### Search over strain along [001] under uniaxial stress for a target mean nearest-neighbour distance in PdPtSi2 (Pmc2_1)

At which strain along [001] under uniaxial stress does the mean nearest-neighbour distance of PdPtSi2 (Pmc2_1) come to 2.4237 Å, within 0.0005 Å? We answer this with PET-MAD-S 1.6 runs in UPET. The only settings we can calculate are -2, -1, 0, +1 and +2 %.

Starting point 0 %. Result: 2.4308 Å. So far the value is too high, and stretching a crystal usually moves its atoms apart. This points to −1 % as the next setting. It gives 2.4282 Å. The linear estimate from the last two runs points to −2.7 %. We run at −2 %, the closest setting we have, and get 2.4235 Å. This is within the tolerance, so the search stops here.